Among 11 sheets that contain lead, we are looking for an energy above the bulk of 0.24 J/m², within 0.02 J/m², calculating one candidate after another with rev-vdW-DF2 in VASP. Here is the mean nearest-neighbour distance of every candidate, as found in earlier calculations.

| candidate | form | mean nearest-neighbour distance (Å) |
|---|---|---|
| PbIBr | single layer | 3.1233 |
| V2PbO6 | single layer | 1.7906 |
| Si3SnPbC3 | 2 layers | 2.0631 |
| PbSe | single layer | 2.8069 |
| PbC2O4 | single layer | 1.4206 |
| PbSeO3 | 2 layers | 1.8604 |
| CuPbO2 | single layer | 2.0487 |
| TiPbTe3 | single layer | 2.8768 |
| PbO | 5 layers | 2.3391 |
| SnPbCl2O2 | single layer | 2.2189 |
| SnPb2O3 | 2 layers | 2.2555 |

Earlier results for sheets that contain lead show that those with a larger mean nearest-neighbour distance mostly have a lower energy above the bulk. We use this to guide the choice.

The search opens with Si3SnPbC3. Its energy above the bulk is 0.53 J/m².

The result is above the target, so the next pick has a larger mean nearest-neighbour distance. That is PbSe, with 2.8069 Å, and it gives 0.43 J/m².

Too high. Going to a larger mean nearest-neighbour distance, we tried PbIBr (3.1233 Å) and got 0.19 J/m².

A straight line through the last two results puts the target at a mean nearest-neighbour distance of about 3.0574 Å. Of the candidates left, TiPbTe3 comes closest, with 2.8768 Å, and it gives 0.39 J/m².

The search ends here without a match. Going by the results so far and the rule that guided the search, the crystal we want should have a mean nearest-neighbour distance between 2.8768 Å and 3.1233 Å, but none of the untried candidates falls in that range. The closest result came from PbIBr, at 0.19 J/m².